# Screening crystals of space group R3m by band gap

We look for a band gap of 1.771 eV, within 0.100 eV, among 11 crystals of space group R3m. The candidates are calculated one after the other with GLLB-SC, run in GPAW. Before these calculations, each structure had been relaxed with PBE. The table below gives the mean atomic mass of each candidate, which is known in advance.

| candidate | mean atomic mass (u) |
|---|---|
| Al2O3 | 20 |
| AlAuAsI | 106 |
| CaTiO3 | 27 |
| CdPbTeS | 120 |
| ZrSiC2 | 36 |
| Ga2O3 | 37 |
| Ga2AsP | 61 |
| Mg2PBr | 40 |
| In2O3 | 56 |
| SiSnC2 | 43 |
| TiSnPb2O6 | 68 |

Among crystals of space group R3m, a higher mean atomic mass has mostly gone with a smaller band gap in earlier results. This helps us decide which candidate to try. We begin with SiSnC2. Its band gap comes out as 1.932 eV. We are above the target, so the next crystal should have a higher mean atomic mass. In2O3 fits, with 56 u, and gives 2.009 eV. For In2O3 the value went the wrong way, although the rule of thumb said otherwise. The mean atomic mass alone does not decide the outcome, and we continue. We are above the target, so the next crystal should have a higher mean atomic mass. TiSnPb2O6 fits, with 68 u, and gives 4.219 eV. With TiSnPb2O6 we moved away from the target, not toward it. The mean atomic mass is a guide, not a rule, so the search continues. We are above the target, so the next crystal should have a higher mean atomic mass. AlAuAsI fits, with 106 u, and gives 1.718 eV. We are now within the tolerance, so this is the crystal the search was meant to find.